Which of 8 single layers has an electron affinity of 4.8 eV within 0.1 eV is determined by LDA calculations in ABINIT, one candidate at a time. The calculations use structures relaxed with PBE+D3(BJ).

The band gap of each candidate is known from earlier calculations:

```
candidate  band gap (eV)
WS2                  1.9
InSe                 1.5
SnS2                 1.4
PtO2                 1.6
WO2                  1.4
GaS                  2.3
WSe2                 1.6
BiSbBr6              2.5
```

Earlier results for single layers show that those with a larger band gap mostly have a smaller electron affinity, which guides the choice. The first candidate is WSe2, with an electron affinity of 3.7 eV. The result is too low. Next is SnS2, whose band gap is smaller (1.4 eV), giving 5.5 eV. Linear estimation from the last two results suggests a band gap near 1.5 eV. Among the remaining crystals, InSe with 1.5 eV is closest and gives 4.8 eV. This lies within tolerance, so this crystal is the one sought.